This search looks for the biaxial strain in the (110) plane that gives ZnCdTe2 (P-4m2) a strain normal to the plane of -1.414 %, with a tolerance of 0.300 %. All runs use PBE+D3(BJ) in VASP. Runs are available only at -2.4, -1.2, +1.2 and +2.4 %.

The first run, at -2.4 %, gives 3.056 %. So far the value was too high. The next setting, +1.2 %, lies on the side indicated by the fact that a crystal that is stretched in a plane usually gets thinner across it. Its result was -1.558 %. The target is reached at +1.2 %, with -1.558 %. In total, two runs were needed.